To find the biaxial strain in the (001) plane at which the mean nearest-neighbour distance of Zr3HfO8 (P-4m2) comes to 2.0941 Å (within 0.0020 Å), I ran PW91 calculations in SIESTA. Settings other than -0.8, 0, +0.8 and +1.6 % could not be run, so only those values are covered.

A first run at +0.8 % yields 2.0899 Å.

So far the result is too low, and stretching a crystal usually moves its atoms apart. That points to +1.6 %, and running it gave 2.0982 Å. The search ends without a match. Results for +0.8 % and +1.6 % bracket 2.0941 Å, yet both miss the tolerance. Of the two, +1.6 % is closer (2.0982 Å). A linear estimate puts the target at about +1.20 %.